Using PET-OMat-S in UPET, the mean nearest-neighbour distance of 10 crystals of two elements is calculated one at a time until one comes to 1.95 Å, within 0.02 Å.

For every candidate the mean atomic mass is already available, as shown in the following table.

```
candidate  structure  mean atomic mass (u)
Co3Cu         I4/mmm                 60.09
CoPd3           C2/c                 94.55
Mg3Pd5          Pbam                 75.63
LiZr          P4/nmm                 49.08
Ge2Sn3            Cm                100.28
YCo5          P6/mmm                 63.93
CuO         P4_2/mmc                 39.77
ScZn       CsCl type                 55.17
Al3Co4        I4/mmm                 45.24
TlBr       rock salt                142.14
```

The choice was guided by earlier results for crystals of two elements, where those with a higher mean atomic mass mostly had a larger mean nearest-neighbour distance.

I started with Ge2Sn3, which gave 2.67 Å.

The result lies above the target. The next candidate was CuO, with a lower mean atomic mass of 39.77 u, and it gave 1.95 Å.

That matches the target of 1.95 Å within the tolerance, so this is the crystal I was looking for. It took two runs to find it.